The question is at which share of S replaced by Se the lattice parameter c of PtS (P4_2/m) reaches 6.7754 Å, within 0.0200 Å. Calculations with HSE06 in VASP answer it. The available runs are limited to 0, 12.5, 50, 75 and 100 %.

The search starts at 12.5 %. This gives 6.6355 Å.

The result is too low, but one run cannot show which way to move. A second run at 50 % gives 6.7676 Å.

With this, the target is reached. Two runs were needed in total.